Among 11 crystals of four elements, one with a band gap of 1.712 eV, within 0.090 eV, is sought. The band gap is calculated for one candidate at a time at the optB88-vdW level with SIESTA. Structural relaxation was performed separately, using PBE, before the properties were computed. Known values of the mean atomic mass are given for all candidates in the following table.

| candidate | structure | mean atomic mass (u) |
|---|---|---|
| In2CdSnO6 | P-6m2 | 56 |
| Mg2CdHg3O6 | P3m1 | 72 |
| MnCrAlSb | P2_1 | 64 |
| Sr2ScTaO6 | P4/mmm | 50 |
| AlGa3In2P6 | Pm | 54 |
| Ba2ZrTiO6 | P4mm | 51 |
| Sc2CoRuO6 | C2/m | 35 |
| Ba2ZrSnO6 | P4/mmm | 58 |
| KTi2BiO6 | P4/mmm | 44 |
| Ca2WMoO8 | C2 | 41 |
| ScGaBN3 | P3m1 | 28 |

Candidates are selected on the basis that, for crystals of four elements, earlier results mostly link a higher mean atomic mass with a smaller band gap.

1. Calculation of the first candidate, Ca2WMoO8, gives 3.133 eV.
2. Since this result is too high, a crystal with a higher mean atomic mass is selected next: Ba2ZrSnO6, with 58 u, which gives 1.717 eV.

With this value, the target of 1.712 eV is reached, and this crystal was taken as the answer after two runs.